Finding the biaxial strain in the (0001) plane that gives ZrSeS (P3m1) the wanted mean nearest-neighbour distance

Here the target is a mean nearest-neighbour distance of 2.608 Å for ZrSeS (P3m1), within 0.001 Å, and the quantity we vary is the biaxial strain in the (0001) plane. Calculations are done with rev-vdW-DF2 in VASP 6.6.1. Keep in mind that calculations are available only at 0, +1, +2 and +3 %, so the answer has to be one of these settings.

At +3 %, the first calculation yields 2.631 Å. So far the result is too high. Recall that stretching a crystal usually moves its atoms apart. Following that, we try +1 % next and obtain 2.616 Å. Fitting a straight line to the last two results suggests -0.1 %. Rounding to the nearest available setting, we run 0 % and get 2.608 Å. This meets the target of 2.608 Å within the tolerance, so no further runs are needed.